Candidates: 13 crystals of space group R3m. Wanted: an elastic constant C33 of 33 GPa, allowing 7 GPa. Each is calculated in turn with MACE-MPA-0+D3(BJ) in MACE. Previously calculated mean nearest-neighbour distance per candidate:

```
candidate  mean nearest-neighbour distance (Å)
Al6GaP7                                 2.3552
In2AsP                                  2.5798
AgBiSbI                                 2.9453
ZnHgSe2                                 2.5119
WS2                                     2.4091
CuBiAsCl                                2.4425
Ga5AsP4                                 2.3667
ZnSnO3                                  2.0497
Sc2TeSe2                                2.7250
Zn3CdO4                                 2.0042
Mg2Zn5O7                                1.9847
CaZnO2                                  2.0507
ZnHgTeSe                                2.6140
```

For crystals of space group R3m, a larger mean nearest-neighbour distance has mostly gone with a lower elastic constant C33 in earlier results. This guides the choice here.

1. Began with ZnHgTeSe and got 86 GPa.
2. Going to a larger mean nearest-neighbour distance because the value is too high: AgBiSbI, mean nearest-neighbour distance 2.9453 Å, result 34 GPa.

This is the crystal sought (target 33 GPa). Search stopped after two runs.